We look for the biaxial strain in the (0001) plane that brings the volume per atom of Zr3Si3N8 (R3) to 11.43 Å³ (tolerance 0.04 Å³), calculating with r2SCAN in VASP 6.6.1. The available settings are -2.4, -1.2, 0, +1.2 and +2.4 %, and no others.

At 0 %, the result is 11.83 Å³. So far the result is too high. We know that stretching a crystal usually gives it more volume. That points to -1.2 %, which gives 11.62 Å³. The linear estimate from the last two runs is about -2.3 %. The closest available setting is -2.4 %, and it gives 11.42 Å³. Good enough. The search is finished.